Matching a target ionisation energy among films with (100) faces

The aim is to find, among 17 films with (100) faces, one with an ionisation energy of 7.60 eV, to within 0.10 eV. Candidates are calculated one after another with PBE, using CP2K. The table below collects the mean nearest-neighbour distance for every candidate, as found in earlier calculations.

| candidate | crystal structure | film | mean nearest-neighbour distance (Å) |
|---|---|---|---|
| HfO2(100) | P4_2/nmc | 7.1 Å | 2.00 |
| ZrHfO4(100) | Cmmm | 6.8 Å | 1.99 |
| CaHfTeO2(100) | I4mm | 7.6 Å | 2.24 |
| AlIn2Cu3SeO5(100) | – | 14 Å, Se at the surface | 1.96 |
| SrBrF(100) | P4/nmm | 6.3 Å | 2.71 |
| ZrSe2(100) | Pca2_1 | 10.0 Å | 2.60 |
| ZrO2(100) | – | 8 Å, O at the surface | 2.02 |
| SrAgSeF(100) | P4/nmm | 4.2 Å | 2.55 |
| ScGaO3(100) | C2/m | 19.0 Å | 1.91 |
| HfTiO4(100) | C2 | 4.9 Å | 1.86 |
| HfSnO4(100) | Cmmm | 13.4 Å | 2.04 |
| Zr3Se2O4(100) | – | 7 Å, Se at the surface | 2.18 |
| CaTa2O6(100) | P4_2/mnm | 7.4 Å | 1.94 |
| NbNO(100) | I4_1md | 7.8 Å | 1.92 |
| K5Br2Cl3(100) | C2/m | 6.6 Å | 3.00 |
| TiO2(100) | P4_2/mnm | 11.6 Å | 1.88 |
| SrTiO3(100) | I4/mcm | 11.0 Å | 2.01 |

In previous results for films with (100) faces, the ionisation energy is mostly lower when the mean nearest-neighbour distance is larger. That trend guides which candidate to try.

1. First calculated: ZrO2(100), giving 7.48 eV.
2. The result is too low. We move to a crystal with a smaller mean nearest-neighbour distance, ZrHfO4(100) (1.99 Å), which gives 7.39 eV.
3. Against expectation, the result for ZrHfO4(100) is further off. So more than the mean nearest-neighbour distance matters, and we keep searching. Since the value lies below the target, we take AlIn2Cu3SeO5(100), whose mean nearest-neighbour distance is smaller at 1.96 Å. Its result is 4.96 eV.
4. AlIn2Cu3SeO5(100) does not follow the rule of thumb: its result is further from the target. Other factors besides mean nearest-neighbour distance play a part, so we go on. Since the value lies below the target, we take HfTiO4(100), whose mean nearest-neighbour distance is smaller at 1.86 Å. Its result is 8.06 eV.
5. Through the last two results a straight line suggests a mean nearest-neighbour distance near 1.87 Å. TiO2(100), at 1.88 Å, is the nearest of the remaining candidates and gives 7.59 eV.

This crystal is the one that was looked for, so the search stops here.